**SiGe (zinc blende): biaxial strain in the (001) plane required for a target minimum direct gap**

The biaxial strain in the (001) plane is sought at which SiGe (zinc blende) has a minimum direct gap of 3.503 eV, within 0.010 eV, using calculations with PBE0 in PySCF. All structures used here had previously been relaxed with PBEsol. Calculations are available only at -1.5, -1, -0.5 and 0 %.

The initial run at 0 % yields 3.422 eV.

The first run, at the extreme end of the available settings, gives a value below the target, so only the settings on one side remain. The next is -1 %, which gives 3.524 eV.

The target lies between the results at -1 % and 0 %, so the next run is at -0.5 %, between them. It gives 3.474 eV.

Neither -1 % nor -0.5 %, adjacent among the available settings, gives a result within the tolerance, although the target of 3.503 eV lies between them. The better of the two is -1 %, with 3.524 eV. A straight line through both results meets the target at roughly -0.79 %.